From a set of 9 crystals that contain indium, a crystal with a Debye temperature of 277.5 K (tolerance 9.0 K) is sought. The calculations are carried out with PET-OMat-S in UPET 0.3.1, for one candidate at a time. The following table lists the candidates together with their mean atomic mass, which is already known.

```
candidate    structure  mean atomic mass (u)
AlIn3Pd2          Cmmm                  97.4
AlIn5Sb6            Cm                 111.0
GaInSbN           P3m1                  80.1
ScInN2             R3m                  46.9
Al2GaIn5Te8         C2                 107.4
Al4In2P5N           Cm                  42.2
In4SbAsP2        P-42m                  89.7
In2AgAsSe2       I-4m2                  95.1
Al2InSbAs2        Imm2                  73.4
```

Earlier results for crystals that contain indium show that those with a higher mean atomic mass mostly have a lower Debye temperature. This trend guides the choice of the next candidate. Calculated first, In4SbAsP2 gives a Debye temperature of 244.1 K. Too low. The search turns to GaInSbN, whose mean atomic mass of 80.1 u is lower, and finds 207.4 K. The result for GaInSbN runs against the expected trend, moving away from the target. The mean atomic mass therefore offers only partial guidance, and the search continues. With the value too low, Al2InSbAs2 is chosen next for its lower mean atomic mass of 73.4 u. The calculation returns 277.9 K. This lies within the tolerance around the target of 277.5 K, so this crystal is the one sought. The search required three runs.